r2SCAN calculations in VASP are used to find, among 10 crystals of space group P2/m, one with an effective hole mass of 0.461 mₑ. A result within 0.050 mₑ counts as a match. Candidates are calculated one by one. All calculations start from structures that had been relaxed with PBEsol. Earlier calculations provide these values of the band gap:

```json
[
  {"candidate": "NaLaMg4Sb4", "band gap (eV)": 0.82},
  {"candidate": "Hf3GeO8", "band gap (eV)": 3.08},
  {"candidate": "NaLaMg4P4", "band gap (eV)": 1.30},
  {"candidate": "SiGe2SnO8", "band gap (eV)": 2.47},
  {"candidate": "MgInSe2I", "band gap (eV)": 1.02},
  {"candidate": "NaLaMg4As4", "band gap (eV)": 1.22},
  {"candidate": "MgGaSe2I", "band gap (eV)": 0.87},
  {"candidate": "GeSn3O8", "band gap (eV)": 1.71},
  {"candidate": "NaLaMg4Bi4", "band gap (eV)": 0.76},
  {"candidate": "LaScO3", "band gap (eV)": 3.22}
]
```

The choice is guided by earlier results for crystals of space group P2/m. In these, a larger band gap mostly comes with a larger effective hole mass. Starting with Hf3GeO8 gives 1.891 mₑ. The result is above the target. The next candidate should have a smaller band gap. MgInSe2I, at 1.02 eV, gives 0.466 mₑ. This crystal is the match. The search took two runs.